**Candidates among crystals of four elements for a specified shear modulus**

Which of 11 crystals of four elements has a shear modulus of 23.0 GPa, within 2.0 GPa? I calculate the shear modulus one candidate at a time with PET-OMAD-S in UPET. I start from the volumes per atom of the candidates, which earlier calculations provide:

| candidate | structure | volume per atom (Å³) |
|---|---|---|
| Na2Cd3Se2S2 | Cmm2 | 26.03 |
| In6Sb3As2P | P31m | 30.82 |
| Zn2CdHgS4 | P3m1 | 22.01 |
| Mg2GeSnN4 | Pc | 12.86 |
| CdHgTeSe | Pmm2 | 31.39 |
| Mg3CdTeS3 | P3m1 | 25.48 |
| YSc4AlN6 | C2 | 11.28 |
| InCuTeS | R3m | 25.57 |
| Cs2ScCuBr6 | P4/mmm | 30.55 |
| MgPb4TeSe4 | R3m | 27.80 |
| GaB2SbAs2 | P3m1 | 17.95 |

I rely on a trend from earlier results for crystals of four elements: those whose volume per atom is larger mostly have a shear modulus that is lower. Starting with Mg3CdTeS3, I obtain 14.9 GPa. Since the value falls short, I move to a smaller volume per atom and choose Zn2CdHgS4 (22.01 Å³). The result is 22.4 GPa. This is the crystal I was looking for, so the search ends here.